Which of 16 crystals of space group Pnma has a formation energy of -1.4104 eV/atom, within 0.0900 eV/atom? The formation energy is calculated with PBE in VASP, one candidate at a time.

The mean nearest-neighbour distance of every candidate is known from previous calculations. Here they are.

```
candidate  mean nearest-neighbour distance (Å)
IrSi                                      2.43
MnAsS                                     2.40
TaS                                       2.51
GeTe                                      2.84
CrP                                       2.30
ZnSO4                                     1.57
CdSnO3                                    2.13
NaSbO3                                    2.07
AgTe                                      2.81
CoAs                                      2.31
AgAsS                                     2.35
PdSn                                      2.70
ScNiP                                     2.44
HfVC                                      2.11
AlHO2                                     1.39
Al2SiO5                                   1.69
```

Among crystals of space group Pnma, a larger mean nearest-neighbour distance usually goes with a higher formation energy. The search uses this as a guide. The first candidate is NaSbO3. Its formation energy comes out at -1.5551 eV/atom. That is too low, so the next candidate should have a larger mean nearest-neighbour distance. The choice is CdSnO3, whose mean nearest-neighbour distance is 2.13 Å. It gives -1.3973 eV/atom. The result falls within the tolerance. This is the crystal the search set out to find.